Runs with r2SCAN+rVV10 in the unnamed plane-wave code were used to locate the pressure at which the volume per atom of MgH2 (CdCl2 type) equals 5.64 Å³ to within 0.10 Å³. The set of possible settings is fixed: 0, 3, 7, 15, 30, 50, 75 and 100 GPa.

Starting at 0 GPa, the result is 10.97 Å³. So far the value is too high. The next setting follows from the fact that pressure lowers the volume per atom, which points to 30 GPa. Its result is 6.56 Å³. That moved toward the target without reaching it, so the next run is at 50 GPa. It gives 5.89 Å³. The last step went the right way but not far enough, so the next run is at 75 GPa, further along. It gives 5.32 Å³. No available setting hits 5.64 Å³ within the tolerance. The target falls between 50 GPa and 75 GPa, and of these 50 GPa comes closest with 5.89 Å³. Linear interpolation between them puts the target at roughly 61.0 GPa.